# Finding the biaxial strain in the (0001) plane that gives Al2GaInP4 (P3m1) a chosen maximum zone-centre phonon frequency without LO shift

The aim of this experiment is to find the biaxial strain in the (0001) plane at which Al2GaInP4 (P3m1) has a maximum zone-centre phonon frequency without LO shift of 398.92 cm⁻¹, with a tolerance of 0.60 cm⁻¹. The runs use GFN1-xTB in tblite. Calculations are available only at the following settings: -1.5, 0, +1.5 and +3 %.

At 0 %, the starting point, the calculation gives 392.95 cm⁻¹. Since the result is too low and the direction of change is not yet known, a second setting, +3 %, is tested. It gives 386.27 cm⁻¹.

The last two runs, joined by a straight line, point to roughly -2.7 %. The closest setting that can be used is -1.5 %, and it yields 398.73 cm⁻¹. This value satisfies the tolerance, so the protocol stops at this point.